# The refractive index across crystals of space group I-4 and the search for a desired value

Among 11 crystals of space group I-4, we seek one whose refractive index is 1.52 within 0.05, calculating candidates one by one with r2SCAN in the unnamed plane-wave code. For each candidate the minimum direct gap has been computed before, and the results are set out here.

| candidate | minimum direct gap (eV) |
|---|---|
| LiGaSiSe4 | 3.215 |
| CuAg2PS4 | 1.610 |
| BPO4 | 8.473 |
| BeTeO4 | 3.769 |
| Si5GeN8 | 4.469 |
| AlAg2BS4 | 2.740 |
| AlPO4 | 6.500 |
| GaPO4 | 5.839 |
| AlGaTe5 | 1.732 |
| In2CdTe4 | 1.353 |
| MgAlGaSe4 | 2.933 |

Earlier results for crystals of space group I-4 show that those with a larger minimum direct gap mostly have a lower refractive index, and this guides the choice of candidate. The first candidate is In2CdTe4, whose refractive index comes out at 2.86. To lower the result, a candidate with a larger minimum direct gap is needed, and AlPO4 (6.500 eV) is calculated next, giving 1.45. Of the candidates not yet calculated, GaPO4, with a minimum direct gap of 5.839 eV, lies nearest to the linear estimate of 6.244 eV. It gives 1.54. This crystal therefore meets the requirement, and the search is complete.